## Screening crystals that contain lithium by density

Using PET-OMAD-S in UPET 0.3.1, we calculate the density of 13 crystals that contain lithium one at a time until one lies within 0.10 g/cm³ of 4.59 g/cm³.

Each candidate's mean atomic mass is already available. The table lists it.

<table>
<tr><th>candidate</th><th>structure</th><th>mean atomic mass (u)</th></tr>
<tr><td>LiGa2Ru</td><td>Heusler</td><td>61.9</td></tr>
<tr><td>LiScAs2O7</td><td>C2</td><td>28.5</td></tr>
<tr><td>LiZr</td><td>P4/nmm</td><td>49.1</td></tr>
<tr><td>LiIn2BiSeS</td><td>Imm2</td><td>92.8</td></tr>
<tr><td>Li2Al2SiGe</td><td>P-4m2</td><td>28.1</td></tr>
<tr><td>Li2ZrMoO6</td><td>R3</td><td>29.7</td></tr>
<tr><td>LiNiH2</td><td>P4/mmm</td><td>16.9</td></tr>
<tr><td>Li6SeC</td><td>P-6m2</td><td>16.6</td></tr>
<tr><td>LiAgCl2</td><td>P4/mmm</td><td>46.4</td></tr>
<tr><td>LiMoC2</td><td>R-3m</td><td>31.7</td></tr>
<tr><td>LiGaCo2O4</td><td>C2/m</td><td>32.3</td></tr>
<tr><td>NaLiSe2</td><td>P3m1</td><td>47.0</td></tr>
<tr><td>Li4BrCl3</td><td>Pm-3m</td><td>26.8</td></tr>
</table>

The search is guided by earlier results for crystals that contain lithium: where the mean atomic mass is higher, the density is mostly higher too.

We start with LiIn2BiSeS and obtain a density of 5.48 g/cm³. Since the value is above the target, the next choice is LiGa2Ru, whose mean atomic mass is lower at 61.9 u. The result is 7.68 g/cm³. The result for LiGa2Ru moved away from the target, against the rule of thumb. The mean atomic mass is therefore not all that counts, and the search goes on. We need a lower value and therefore a lower mean atomic mass. The next candidate, LiNiH2 (16.9 u), yields 4.57 g/cm³. The search ends with this crystal, which meets the target after three runs.